Minimum direct gap of KLaZrTiO6 (I-4) as a function of biaxial strain in the (001) plane

The question is at which biaxial strain in the (001) plane the minimum direct gap of KLaZrTiO6 (I-4) comes to 2.554 eV to within 0.020 eV. It is answered by calculations with PBEsol in CP2K 2026.2. Only the settings -1.5, 0, +1.5 and +3 % are available for the calculations.

At +1.5 % the first result is 2.429 eV. Too low. To learn which direction raises it, the next run is at 0 %, which gives 2.561 eV. That lies within the tolerance, and no further runs are needed. An interpolation between runs places the exact value of 2.554 eV at about +0.08 %.